Among 11 crystals of space group Cm, we look for one whose minimum direct gap equals 1.841 eV, within 0.100 eV, calculating one candidate after another with r2SCAN+D3(BJ) in GPAW 26.7.0. All calculations use structures relaxed beforehand with PBEsol. We already know the mean atomic mass of each candidate. The values follow.

| candidate | mean atomic mass (u) |
|---|---|
| AlIn3O6 | 46.7 |
| LaAs3O8 | 41.0 |
| Ga3SbAsP | 72.8 |
| In3SbAsP | 95.4 |
| AlGa7As5P3 | 61.4 |
| Ga3InN4 | 47.5 |
| Al3SbAsP | 51.4 |
| Ga6SbAs3P2 | 68.9 |
| B3SbAsP | 43.3 |
| In2SiGeO7 | 40.2 |
| Ga6PN5 | 43.3 |

For crystals of space group Cm, earlier results indicate that the mean atomic mass and the minimum direct gap mostly move in opposite directions. The search therefore picks candidates by their mean atomic mass. The search begins with Ga6SbAs3P2. Its minimum direct gap comes out at 0.727 eV. To bring the result up toward the target, we choose a lower mean atomic mass: Ga3InN4 with 47.5 u, giving 1.477 eV. Too low, so we turn to LaAs3O8, whose mean atomic mass of 41.0 u is lower. It gives 2.990 eV. A straight line through the last two results puts the target at a mean atomic mass of about 45.9 u. Of the remaining candidates, AlIn3O6 comes nearest (46.7 u) and gives 1.893 eV. This meets the target of 1.841 eV, and the search stops after four runs.